The aim is to find the biaxial strain in the (001) plane at which Ti6AlNi (Pm-3) attains an in-plane stress of -1.1 GPa (tolerance 0.2 GPa). Calculations with PBEsol in the unnamed plane-wave code are used to answer this. Results can be obtained at -1, -0.5, +0.5 and +1 %. Intermediate or additional settings are not available.

A first calculation is made at +0.5 %, with the result 1.1 GPa. At this stage the result is too high. It is known that more stretching needs more tensile stress. The search therefore moves to -0.5 %, where the value is -1.1 GPa. The target is thereby reached within the tolerance, which ends the search after a total of two runs.